The task is to find the biaxial strain in the (100) plane giving KSrVO4 (Pnma) a strain normal to the plane of 1.46 %, to within 0.20 %. Runs are done with PBE in VASP 6.6.1. The available settings are limited to -3, -1.5, +1.5 and +3 %.

Starting at +3 % gives −1.49 %.

It is known that a crystal that is stretched in a plane usually gets thinner across it. With the value too low, the next setting is +1.5 %, and it gives −0.76 %.

A linear estimate from the last two runs puts the target near −3.1 %. We run at −3 %, the closest available setting, and get 1.94 %.

A straight line through the last two runs reaches the target at about −2.2 %. The nearest available setting, −1.5 %, gives 0.92 %.

The search ends without a match. Between the neighbouring settings −3 % and −1.5 % the result crosses 1.46 %, but neither falls within tolerance. −3 % comes closest, with 1.94 %, and a straight line between the two gives about −2.3 %.